Our question: at what pressure does the density of GaN (wurtzite) reach 6.297 g/cm³, within 0.009 g/cm³? We answer it with PBEsol calculations in Quantum ESPRESSO. Runs are possible at 0, 1.5, 3, 4.5 and 6 GPa, and at no other setting.

The first run is at 0 GPa. It gives 6.113 g/cm³. Physics tells us that pressure raises the density. The value is too low, so we step to 3 GPa. The result is 6.206 g/cm³. From a straight line through the last two results, we expect the target near 5.9 GPa. The nearest setting on offer is 6 GPa. There we get 6.294 g/cm³. This is within the tolerance, and the search ends. In total we made three runs.